We look for the biaxial strain in the (001) plane that brings the in-plane stress of YIr2 (cubic Laves) to -3.07 GPa (tolerance 0.30 GPa), calculating with PBEsol in Quantum ESPRESSO. Settings available for runs: -1, -0.5, +0.5 and +1 %. Intermediate values are not covered.

The first run, at +1 %, gives 2.90 GPa. More stretching needs more tensile stress. With the value so far too high, the search continues at +0.5 %, which yields 1.48 GPa.

A straight line through the last two runs reaches the target at about -1.10 %. The nearest available setting is -1 %, which gives -3.26 GPa. That is close enough to the target of -3.07 GPa, and no further runs are needed.